Among 9 crystals that contain strontium, I look for one with a volume per atom of 17.46 Å³, within 0.20 Å³, calculating one candidate at a time with PBEsol in VASP.

Each candidate's mean atomic mass, already known beforehand, is in the table below.

| candidate | structure | mean atomic mass (u) |
|---|---|---|
| SrCoSeO | Cmcm | 60.4 |
| SrAlS2F | P4/mmm | 39.5 |
| Sr2MnO4 | I4/mmm | 42.0 |
| SrPbO3 | cubic perovskite | 68.6 |
| Sr2NbPbO6 | P4/mmm | 57.1 |
| SrAg4CS | P-6m2 | 80.5 |
| SrTaNO2 | C2/m | 62.9 |
| SrCaH4 | Pmn2_1 | 22.0 |
| BaSrTiMnO6 | Pmmm | 42.4 |

I let earlier results for crystals that contain strontium guide the choice. In those, the volume per atom is mostly larger where the mean atomic mass is higher. The first candidate is SrAg4CS, with a volume per atom of 20.29 Å³. That is too high, so I take a crystal with a lower mean atomic mass next: SrCoSeO, whose mean atomic mass is 60.4 u. It gives 17.51 Å³. It falls within the tolerance, so this crystal is the one, found after two runs.